Target: a band gap of 0.559 eV for Cu3TeS3Cl (R3m), within 0.005 eV. Setting varied: shear strain between [1-100] and [11-20]. Method: WC in GPAW 26.7.0. Structural relaxation was done separately, with PBEsol, ahead of the calculations reported here. Keep in mind that the calculations are available at 0, +1.5, +3 and +4.5 % and at no other settings.

At 0 %, the result is 0.625 eV. Starting from an extreme setting, the first result was too high. Settings on that side are exhausted by definition, so we move inward to +1.5 %. The result there is 0.593 eV. A straight line through the last two runs reaches the target at about +3.1 %. The nearest available setting is +3 %, which gives 0.556 eV. That result is close enough to the target, and the search ends.